Consider YCuO2 (P6_3/mmc). Calculations with r2SCAN in the unnamed code are used to find the strain along [0001] under uniaxial stress at which its uniaxial stress equals 2.038 GPa, to within 0.400 GPa. The setting cannot be varied freely here, because results can be obtained at -1.6, -0.8, +0.8 and +1.6 % and at no other values.

At +1.6 %, the starting point, the result is 3.555 GPa. At this stage the value is too high. It is known that more stretching needs more tensile stress, and so the setting -0.8 % should bring the value closer to the target. The run gives -1.756 GPa. Drawing a straight line through the last two results, we expect the target near +0.91 %. We therefore run at +0.8 %, the closest setting available, and obtain 1.774 GPa. That is close enough to 2.038 GPa to meet the tolerance, and the search is therefore finished.